Using PBE in GPAW, we search for the pressure at which the lattice parameter a of Ba2NbBiO6 (P4/mmm) lies within 0.007 Å of 4.281 Å. The setting cannot be varied freely here, because results can be obtained at 0, 4, 8, 12 and 16 GPa and at no other values.

Our first run is made at 12 GPa, and it gives 4.208 Å. At this stage the value is too low. It is known that pressure usually shortens the lattice parameters, and so the setting 8 GPa should bring the value closer to the target. The run gives 4.243 Å. From a linear estimate through the last two runs, the target should lie near 3.7 GPa. The closest setting on offer is 4 GPa, which gives 4.282 Å. Since this is close enough to the target of 4.281 Å, no further runs are needed.